**Crystals that contain germanium: locating a crystal with a prescribed maximum zone-centre phonon frequency without LO shift**

We searched 10 crystals that contain germanium for a crystal whose maximum zone-centre phonon frequency without LO shift equals 182 cm⁻¹ to within 10 cm⁻¹, calculating one candidate at a time with optB88-vdW in CP2K.

Earlier calculations had given the bulk modulus of every candidate. These values are collected in the following table.

```
candidate     structure  bulk modulus (GPa)
Ge3I4Br2          P-3m1                18.3
Si11Ge             Pmm2                85.7
Si7Ge4Sn3            Cm                61.3
GeS                Pnma                30.7
GeSn2Te2Se        P-3m1                43.0
Si2Ge3Sn           Imm2                59.9
Y2Ge2Te5          P-3m1                32.2
ZrGeN2             R-3m               153.9
SiGe        zinc blende                71.0
HfSiGe             Fdd2               115.8
```

Candidates were selected using the trend found earlier for crystals that contain germanium: a higher bulk modulus mostly came with a higher maximum zone-centre phonon frequency without LO shift.

The initial candidate, HfSiGe, gave a maximum zone-centre phonon frequency without LO shift of 317 cm⁻¹. The next candidate, SiGe, was chosen for its lower bulk modulus of 71.0 GPa, because the previous value was too high. It gave 396 cm⁻¹. For SiGe, the value moved away from the target in spite of the rule of thumb. Other factors besides the bulk modulus evidently played a role, and further candidates were calculated. As the last result was too high, the search moved to a lower bulk modulus and took Ge3I4Br2 (18.3 GPa), giving 188 cm⁻¹. This crystal met the requirement, and the search ended after three runs.